The task is to find, among 15 crystals that contain vanadium, one with a mean nearest-neighbour distance of 1.93 Å, to within 0.04 Å. Each candidate needs its own PBEsol calculation in Quantum ESPRESSO. For each candidate you already know the mean atomic mass, as listed here.

| candidate | mean atomic mass (u) |
|---|---|
| RbVF3 (cubic perovskite) | 39 |
| V2GeO (Cmmm) | 48 |
| ScV2IN2 (P-6m2) | 50 |
| TiV3Mn8 (P-4m2) | 53 |
| V2CN (P4/mmm) | 32 |
| ScVO4 (I4_1/amd) | 27 |
| TaVS5 (P2_1/m) | 56 |
| VBO4 (I-4) | 21 |
| HfVO4 (P2_1) | 49 |
| V3Ga3N8 (P-6) | 34 |
| VGaS4 (Cmcm) | 41 |
| Ta4V (Fmmm) | 155 |
| VAlO3 (R32) | 25 |
| NbV3C2N2 (Pmm2) | 37 |
| Sc2V (P-6m2) | 47 |

Past results for crystals that contain vanadium guide the search. In these crystals a higher mean atomic mass mostly means a larger mean nearest-neighbour distance. Ta4V comes first, with a mean nearest-neighbour distance of 2.71 Å. Since the value exceeds the target, TaVS5 comes next, with a lower mean atomic mass of 56 u. It gives 2.18 Å. Too high, so you choose V2CN, whose mean atomic mass is lower at 32 u. The calculation gives 2.05 Å. The result lies above the target. You move to a lower mean atomic mass and pick VAlO3 (25 u), which yields 1.92 Å. That matches the target of 1.93 Å, and the search ends after four runs.